This search determined the biaxial strain in the (100) plane at which the strain normal to the plane of Si3Ge4Sn (Cm) equalled 0.458 % within 0.040 %, using r2SCAN in the unnamed code. The runs were restricted to the following settings: -1.5, -0.75, +0.75 and +1.5 %.

The first run, at +0.75 %, gave −0.207 %. The value so far was too low. Since a crystal that is stretched in a plane usually gets thinner across it, the next run used −0.75 %, which gave 0.225 %. From the last two runs, a linear estimate placed the target at roughly −1.56 %. The nearest setting available was −1.5 %, which gave 0.465 %. This met the tolerance, and the search stopped after three runs.